# Adjustment of the pressure of NbN (rock salt) through the volume per atom

The question addressed here is which volume per atom yields a pressure of −0.5 GPa for NbN (rock salt), within 0.6 GPa. It is answered by PBEsol calculations in VASP 6.6.1. The settings accessible to the calculations are restricted to 10.516, 10.568, 10.576 and 11.033 Å³.

A first run at 10.576 Å³ gives −2.6 GPa. It is known that a smaller volume means a higher pressure. With the value so far too low, 10.568 Å³ was therefore calculated next, giving −2.4 GPa.

The straight line through the two latest values crosses the target at roughly 10.492 Å³. Accordingly, 10.516 Å³ is chosen as the nearest available setting, and −0.8 GPa is obtained. This result meets the target within the tolerance. The search was accordingly concluded, three runs having been made in all.

In the following table, every run described above is reported in the order of execution.

```
volume per atom (Å³),pressure (GPa)
10.576,-2.6
10.568,-2.4
10.516,-0.8
```